# Matching a wanted surface energy within films that contain magnesium

Among 11 films that contain magnesium, one with a surface energy of 2.2 J/m² (tolerance 0.1 J/m²) is sought. Each candidate is calculated separately, PET-OMat-S in UPET 0.3.1.

Earlier calculations give the mean nearest-neighbour distance of each candidate:

```
candidate,crystal structure,film,mean nearest-neighbour distance (Å)
Mg4TeS3(11-20),P3m1,10.4 Å,2.4607
MgCuSb(110),half-Heusler,10.9 Å,2.6378
MgS(10-10),P6_3mc,10.5 Å,2.3849
Mg2ZnO3(001),Immm,4.5 Å,2.0969
Mg2Sn(111),antifluorite,15.7 Å,2.9076
MgO(110),rock salt,7.4 Å,2.0604
Mg3Sn(0001),P6_3/mmc,15.6 Å,3.1255
MgPb(11-20),R-3m,3.6 Å,2.9676
MgZn2N2(11-20),P-3m1,9.9 Å,1.9512
LaMg2Zn2(100),I4/mmm,4.3 Å,2.7485
MgAl2AgAu2(10-10),P-3m1,3.9 Å,2.6399
```

For films that contain magnesium, earlier results link mean nearest-neighbour distance and surface energy: where the mean nearest-neighbour distance is larger, the surface energy is mostly lower. This sets the order of the search. Run 1, LaMg2Zn2(100): 0.8 J/m². The result is too low. Moving to a smaller mean nearest-neighbour distance, MgO(110) at 2.0604 Å gives 2.2 J/m². This crystal meets the target within the tolerance. The search stops here.